This section describes a search over 13 crystals of space group Cmmm. The target is a longitudinal speed of sound of 7.22 km/s, with a tolerance of 0.10 km/s, and each longitudinal speed of sound is computed with rigid-ion Morse in LAMMPS, one candidate at a time.

Earlier calculations provide the mean nearest-neighbour distance of every candidate, as summarized in the following table.

```json
[
  {"candidate": "ZrGe3O8", "mean nearest-neighbour distance (Å)": 1.9063},
  {"candidate": "ZrTi3O8", "mean nearest-neighbour distance (Å)": 1.9681},
  {"candidate": "ZrGeO4", "mean nearest-neighbour distance (Å)": 1.9200},
  {"candidate": "Ba2CaTi3O9", "mean nearest-neighbour distance (Å)": 2.1277},
  {"candidate": "Ti2Sn3O10", "mean nearest-neighbour distance (Å)": 1.9824},
  {"candidate": "Ba3Zr2SnO9", "mean nearest-neighbour distance (Å)": 2.2488},
  {"candidate": "Sr3Zr2SnO9", "mean nearest-neighbour distance (Å)": 2.2208},
  {"candidate": "TiSiO4", "mean nearest-neighbour distance (Å)": 1.8408},
  {"candidate": "Ba2SrSn3O9", "mean nearest-neighbour distance (Å)": 2.2186},
  {"candidate": "Ba2SrZr3O9", "mean nearest-neighbour distance (Å)": 2.2613},
  {"candidate": "Ba3Ti2SnO9", "mean nearest-neighbour distance (Å)": 2.1626},
  {"candidate": "SiGeO4", "mean nearest-neighbour distance (Å)": 1.8345},
  {"candidate": "Ba2CaSn3O9", "mean nearest-neighbour distance (Å)": 2.2052}
]
```

In crystals of space group Cmmm, as earlier results show, the longitudinal speed of sound mostly decreases as the mean nearest-neighbour distance becomes larger. This served as our guide in the search. First we calculate Ti2Sn3O10 and obtain 8.01 km/s. Since the value is too high, the next choice is Ba2CaTi3O9, with a larger mean nearest-neighbour distance of 2.1277 Å. Its result is 7.26 km/s. This is the crystal we were looking for, so the search ends here.